The aim is to find, among 12 crystals that contain tin, one with a bulk modulus of 229.9 GPa (tolerance 6.0 GPa). Each candidate is calculated in turn with LDA in VASP.

From earlier calculations, the candidates have the following volumes per atom:

| candidate | structure | volume per atom (Å³) |
|---|---|---|
| SrSnO3 | cubic perovskite | 13.15 |
| BaSnO3 | cubic perovskite | 13.68 |
| Si4GeSn5 | Imm2 | 26.54 |
| Hf2GeSnO8 | Immm | 11.35 |
| ZrGe2SnO6 | P4/mmm | 13.01 |
| SiSn | P-6m2 | 26.59 |
| BaSrTiSnO6 | Pmm2 | 12.74 |
| RhSn2 | fluorite | 20.62 |
| BaSrZrSnO6 | F-43m | 13.75 |
| Si5GeSn2 | Pm | 23.20 |
| K2SnBi2S6 | P-31m | 26.34 |
| K2SnBiAsS6 | P3 | 25.21 |

Earlier results for crystals that contain tin show that those with a larger volume per atom mostly have a lower bulk modulus, which guides the choice.

The first candidate is RhSn2, with a bulk modulus of 124.0 GPa. Too low. Next is Hf2GeSnO8, with the smaller volume per atom of 11.35 Å³, giving 231.4 GPa. That matches 229.9 GPa within tolerance, and this crystal is the one looked for, found after two runs.